Adjusting the biaxial strain in the (001) plane to set the volume per atom of AuSn4 (Ccce)

For AuSn4 (Ccce), the aim was to find the biaxial strain in the (001) plane at which the volume per atom came to 25.812 Å³, to within 0.020 Å³. This was done by calculations with r2SCAN, using VASP. Only the settings -0.5, 0, +0.5 and +1 % were open to calculation.

The first run, at 0 %, gave 25.536 Å³. So far the result had been too low. It is known that stretching a crystal usually gives it more volume. The search therefore moved to +0.5 %, and this gave 25.684 Å³.

A straight line through the two most recent runs met the target at roughly +0.93 %. Since +1 % was the nearest available setting, it was taken next. It gave 25.811 Å³. It fell within the tolerance, so the search stopped at this point.